Among 9 crystals of space group P312 that contain oxygen, we look for one whose minimum direct gap comes to 4.253 eV, allowing 0.080 eV. The minimum direct gap is obtained with PBE in VASP, candidate by candidate. For every candidate the mean nearest-neighbour distance is already known from earlier calculations. The table below collects these values.

| candidate | mean nearest-neighbour distance (Å) |
|---|---|
| LiNiClO6 | 1.7675 |
| SrNbAsO6 | 1.9657 |
| SrGeTeO6 | 2.0064 |
| LaTiBiO6 | 2.0611 |
| PbSbPO6 | 1.8703 |
| SrMoGeO6 | 1.9964 |
| LiPtClO6 | 1.8433 |
| LaZrTaO6 | 2.0710 |
| CdMoSnO6 | 2.0053 |

For crystals of space group P312 that contain oxygen, earlier results link a larger mean nearest-neighbour distance to a larger minimum direct gap in most cases. The choice of the next candidate follows this rule.

For SrMoGeO6, the first candidate, the calculation gives 1.972 eV.

This is too low, so a crystal with a larger mean nearest-neighbour distance comes next: LaZrTaO6, with 2.0710 Å. It gives 4.221 eV.

Here the target of 4.253 eV is met, and the crystal in question has been found after two runs.